**Search over biaxial strain in the (0001) plane for a target volume per atom in PdTe2 (CdI2 type)**

At which biaxial strain in the (0001) plane does the volume per atom of PdTe2 (CdI2 type) come to 24.28 Å³, within 0.03 Å³? We answer this with calculations using PBEsol in VASP 6.6.1. We restrict the calculations to the settings 0, +1, +2 and +3 %, since the setup admits no others.

We start at +1 % and obtain 24.08 Å³. So far the value is too low. We know that stretching a crystal usually gives it more volume. The next run therefore uses +3 % and returns 24.45 Å³. The last two runs define a line that meets the target at roughly +2.1 %. We take the nearest setting, +2 %, and get 24.27 Å³. This is close enough to the target of 24.28 Å³, and the protocol ends after three runs.